## Picking out one of the crystals that contain cadmium by its Debye temperature

Among 12 crystals that contain cadmium, I looked for one with a Debye temperature of 136.3 K (within 10.0 K), calculating the candidates one after another with PBE in VASP 6.6.1.

Earlier calculations already give the mean nearest-neighbour distance for every candidate, as listed here:

```
candidate          mean nearest-neighbour distance (Å)
MgZnCd2Te4 (I-4)                                2.7479
Na2CdSi (F-43m)                                 3.0178
CdSe (wurtzite)                                 2.6847
CaCdAsI (Pmm2)                                  2.7836
ZnCd3S4 (P-43m)                                 2.4514
ZnCdHg2S4 (P-42m)                               2.4555
MgCdSn2O6 (R3)                                  2.0936
MgZn2CdS4 (P3m1)                                2.3978
SrCdF4 (P4/mmm)                                 2.4330
CsCdI2Cl (Pmmm)                                 3.0881
MgCdO2 (P4/mmm)                                 2.2900
Li2CdCl4 (spinel)                               2.5332
```

Among crystals that contain cadmium, earlier results indicate that a larger mean nearest-neighbour distance usually goes with a lower Debye temperature. That trend is used to guide the search.

The first candidate is Na2CdSi, and its Debye temperature comes out at 242.2 K. Being too high, this calls for a candidate with a mean nearest-neighbour distance that is larger. CsCdI2Cl, at 3.0881 Å, gives 133.7 K. Since this meets the target value 136.3 K, the search is finished.